It is to be determined at which share of O replaced by S the mean nearest-neighbour distance of SrO (rock salt) is 2.847 Å, with a tolerance of 0.020 Å. PBE calculations in GPAW 26.7.0 are used for this. The runs are limited to 0, 25, 50, 75 and 100 %, and no other settings can be calculated.

A first run was made at 100 %, giving 3.033 Å.

The first run was made at an end of the available range, and the value obtained was too high. Only settings on one side therefore remain, and 50 % is used next. A value of 2.859 Å is obtained.

A value of 2.859 Å, obtained at 50 %, meets the target of 2.847 Å, so no further runs were needed after two runs.